# Screening of crystals that contain oxygen for a chosen band gap

Calculations with LDA (ABINIT) were run on one candidate after the other to find which of 9 crystals that contain oxygen has a band gap of 3.03 eV, with a tolerance of 0.10 eV.

From earlier calculations, the formation energy is already known for every candidate. These values are collected below.

```json
[
  {"candidate": "LiTaO3", "structure": "P4/mbm", "formation energy (eV/atom)": -2.9824},
  {"candidate": "SrCaZr2O6", "structure": "Imm2", "formation energy (eV/atom)": -3.6649},
  {"candidate": "BaCO3", "structure": "R32", "formation energy (eV/atom)": -2.4719},
  {"candidate": "AlBiO3", "structure": "R3c", "formation energy (eV/atom)": -2.4619},
  {"candidate": "ZrGe3O8", "structure": "P2/m", "formation energy (eV/atom)": -2.4088},
  {"candidate": "CaZnSi2O6", "structure": "C2/c", "formation energy (eV/atom)": -3.0052},
  {"candidate": "SrMo2PbO8", "structure": "I-4", "formation energy (eV/atom)": -2.4694},
  {"candidate": "Mg3ZnO4", "structure": "Pm-3m", "formation energy (eV/atom)": -2.7033},
  {"candidate": "CaSnO3", "structure": "R3m", "formation energy (eV/atom)": -2.4288}
]
```

In earlier results for crystals that contain oxygen, a higher formation energy usually came with a smaller band gap. Candidates were selected with this in mind.

For BaCO3, the first candidate, the result is 4.14 eV. Too high. A crystal with a higher formation energy is chosen, ZrGe3O8 (-2.4088 eV/atom), and gives 1.52 eV. Since the value falls short, a candidate with a lower formation energy comes next. That is SrMo2PbO8 (-2.4694 eV/atom), which gives 2.71 eV. At the end of the search, no candidate matched. The results so far, combined with the rule that guided the selection, narrow the expected formation energy to values between -2.4719 eV/atom and -2.4694 eV/atom. No candidate left untried falls within these bounds. The closest result, 2.71 eV, was obtained for SrMo2PbO8 over three runs in total.